Problem: 14 crystals of the NiAs type are candidates for a volume per atom of 23.0 Å³, within 0.6 Å³. We calculate them one by one with PBE in the unnamed plane-wave code.

Each candidate's mean atomic mass is available from the start:

```
candidate,mean atomic mass (u)
TiCu,56
NiS,45
CoSn,89
TaSb,151
NbS,62
FeSe,67
MnO,35
MnS,43
AlSn,73
AlN,20
GaSn,94
WN,99
NiAs,67
CuSn,91
```

Earlier results for crystals of the NiAs type show mean atomic mass and volume per atom mostly rising together: a higher mean atomic mass, a larger volume per atom. The next candidate is chosen accordingly.

Candidate 1 is NiAs, which gives 14.5 Å³.

To bring the value up, we choose a higher mean atomic mass. WN has 99 u and gives 10.2 Å³.

With WN, the result departs from the target despite the rule of thumb. Mean atomic mass is therefore not everything, and we proceed. Since the value is too low, TaSb follows, its mean atomic mass being higher at 151 u. It yields 23.1 Å³.

The search ends here: this crystal is the one sought, after three runs.